A search for a given minimum optical phonon frequency among crystals that contain gallium

Using UPET with PET-OMat-S, candidates from 11 crystals that contain gallium are calculated one by one until the minimum optical phonon frequency matches 149.52 cm⁻¹ within 4.00 cm⁻¹. Known from earlier calculations, the bulk modulus of each candidate is given in the following table.

| candidate | bulk modulus (GPa) |
|---|---|
| Ga2InSb2As (Imm2) | 45.39 |
| AlGa4P5 (I-4) | 76.33 |
| Al2Ga3In3Sb8 (P3m1) | 41.32 |
| Mn4GaCo2Si (P-4m2) | 185.14 |
| AlGa5N6 (Pm) | 170.47 |
| Ga2In2SbAs3 (Pm) | 48.95 |
| ErYGaCd (F-43m) | 61.09 |
| Ga3In4P7 (R3m) | 64.22 |
| Lu2Ga8Cu (P4/mmm) | 71.32 |
| Ga4InAs5 (R3m) | 55.76 |
| Ti3Ga2Pd3B (Amm2) | 133.27 |

In earlier results for crystals that contain gallium, crystals with a higher bulk modulus mostly show a higher minimum optical phonon frequency. That is the rule used here to select candidates.

The search begins with Ga2In2SbAs3, whose minimum optical phonon frequency is 39.08 cm⁻¹. That is too low, so the next candidate should have a higher bulk modulus: Mn4GaCo2Si, with 185.14 GPa. It gives 147.63 cm⁻¹. The search among the candidates therefore ends with this crystal, whose result lies within the tolerance.